# Searching films that contain bromine for a wanted electron affinity

We are looking for a crystal among 8 films that contain bromine whose electron affinity is 4.44 eV to within 0.08 eV. The electron affinity is calculated for one candidate after another, using r2SCAN in VASP. Keep in mind that a different method, PBEsol, was used to relax the crystal structures before these calculations were done. The following table gives, for each candidate, the band gap found in earlier calculations.

| candidate | crystal structure | film | band gap (eV) |
|---|---|---|---|
| Cs2SnBrCl5(100) | I4mm | 7.4 Å | 3.1 |
| AgBr(11-20) | wurtzite | 13.1 Å | 1.9 |
| CsKBr2(11-20) | – | 7 Å, Cs at the surface | 4.6 |
| Sc2BiBrO4(101) | P4/mmm | 3.6 Å | 2.7 |
| RbTiPBr2(11-20) | P-6m2 | 6.3 Å | 1.6 |
| InBr(010) | Cmcm | 18.1 Å | 1.2 |
| Si3Br(111) | – | 9 Å, H-capped, Br at the surface | 1.1 |
| Sr2Ca2H7Br(010) | – | 14 Å, Br at the surface | 3.6 |

Earlier results for films that contain bromine show that those with a larger band gap mostly have a smaller electron affinity. We used this to guide our choice of candidates.

The first candidate is Cs2SnBrCl5(100), and its electron affinity comes out as 4.27 eV. The result is below the target. Following the rule of thumb, we turn to a smaller band gap and try AgBr(11-20) (1.9 eV), which gives 4.49 eV. We can stop here, since AgBr(11-20), at 4.49 eV, is close enough to 4.44 eV. The search took two runs.